Which of 11 crystals that contain tin has an effective electron mass of 0.34 mₑ, within 0.01 mₑ? We calculated the effective electron mass for one candidate at a time with PBE in VASP. Previous calculations provide the band gap for every candidate, listed below.

| candidate | structure | band gap (eV) |
|---|---|---|
| Rb2SnI4Br2 | Imm2 | 0.41 |
| Mg4Si2GeSnN8 | P1 | 2.65 |
| Ge3SnO8 | P3m1 | 1.92 |
| SnC2O6 | C222 | 2.13 |
| Hf2SiSnO8 | Cmm2 | 2.73 |
| CdSnF6 | R-3 | 3.82 |
| Ge6Sn3Te3Se2S4 | Cm | 0.38 |
| SiGe3SnPbN8 | Pm | 0.61 |
| MgZnGeSnN4 | P1 | 1.19 |
| Si3SnO8 | Pmm2 | 3.07 |
| Mg2SiSnN4 | P2_1 | 2.17 |

Going by earlier results for crystals that contain tin, candidates with a larger band gap should mostly have a larger effective electron mass, so the choice is made on that basis.

Starting with CdSnF6, we obtain 0.54 mₑ.

Too high. A smaller band gap should help, so Mg2SiSnN4 (2.17 eV) comes next, giving 0.27 mₑ.

Linearly, the target should lie at a band gap of about 2.60 eV. The nearest remaining crystal is Mg4Si2GeSnN8 (2.65 eV), which gives 0.30 mₑ.

A straight line through the last two results puts the target at a band gap of about 3.29 eV. Of those left, Si3SnO8 comes nearest (3.07 eV), and it gives 0.33 mₑ.

That identifies the crystal sought, and no further candidates are needed.